Which of the crystals that contain caesium meets a set volume per atom

Among 10 crystals that contain caesium, one with a volume per atom of 30.301 Å³, within 0.600 Å³, was sought. Candidates were calculated one after another with PET-OMAD-S in UPET 0.3.1. The candidates and their known mean atomic masses are listed below.

```
candidate	mean atomic mass (u)
Cs2LiSbI6 (Fm-3m)	115.59
Cs2ZrI6 (Fm-3m)	124.27
CsGaCuAs2 (P-4m2)	83.20
CsMgCl3 (P6_3/mmc)	52.71
Cs2Pb2Br3Cl3 (P4mm)	102.63
Cs2CdPbBr3Cl3 (R-3m)	93.15
Cs2NaScBr6 (Fm-3m)	81.32
Cs3ZnBr5 (I4/mcm)	95.96
Cs2CdPbCl6 (Fm-3m)	79.81
Cs5Br4Cl (I4/m)	101.96
```

For crystals that contain caesium, earlier results indicated that the volume per atom was mostly larger when the mean atomic mass was higher. Candidates were picked on that basis.

The search began with Cs2ZrI6, which gave 42.270 Å³. Above target, so the search moved to a lower mean atomic mass: Cs2NaScBr6 (81.32 u) gave 33.141 Å³. The result lay above the target. The next candidate, Cs2CdPbCl6, had a lower mean atomic mass (79.81 u) and gave 31.582 Å³. Too high. A lower mean atomic mass was sought, and CsMgCl3, at 52.71 u, gave 27.607 Å³. The search ended without a match. Based on the results so far and the rule that guided the search, the wanted crystal was expected to have a mean atomic mass between 52.71 u and 79.81 u, but no untried candidate fell in that range. The closest result was that of Cs2CdPbCl6, at 31.582 Å³.